Target: lattice parameter a of AlGa3Sb4 (Amm2) equal to 4.30 Å, within 0.01 Å. The share of Ga replaced by In needed is found from LDA calculations in VASP. Calculations can be carried out at 0, 33.3, 50, 83.3 and 100 % and at no other settings.

A first run at 100 % gives 4.51 Å. With the first value too high and the first setting already at the edge of the range, all remaining candidates lie on one side. The run at 83.3 % followed, giving 4.47 Å.

The last two runs, joined by a straight line, put the target near 12 %. At 0 %, the nearest available setting, 4.30 Å is obtained. The result lies within the tolerance of the target, so the search was ended after three runs.